**Picking from crystals of space group R-3m a crystal with the right volume per atom**

Among 10 crystals of space group R-3m, the aim was to find one whose volume per atom is 9.412 Å³, give or take 0.400 Å³. Each candidate was calculated in turn with PET-OMat-S, using UPET. The mean atomic mass of every candidate is already known and is listed below.

| candidate | mean atomic mass (u) |
|---|---|
| Sc3GaN4 | 32.58 |
| HfSi5N8 | 30.78 |
| Ge5Te3Se2 | 90.39 |
| SrZrN2 | 51.71 |
| NiCuTe2 | 94.36 |
| Zn6GaBi | 83.87 |
| KBiO2 | 70.02 |
| NiAgO2 | 49.64 |
| TiMoC2 | 41.96 |
| WMo3 | 117.92 |

For crystals of space group R-3m, previous results suggest that where the mean atomic mass is higher, the volume per atom is mostly larger too. I let that guide the search.

For Zn6GaBi, the first candidate, the volume per atom came out as 18.902 Å³.

Too high, so I moved to a crystal with a lower mean atomic mass, namely Sc3GaN4 (32.58 u), which gave 11.098 Å³.

Since the result is above the target, I picked HfSi5N8, whose mean atomic mass is lower, at 30.78 u. It came out at 9.352 Å³.

This crystal fits the target, so no further candidates needed checking.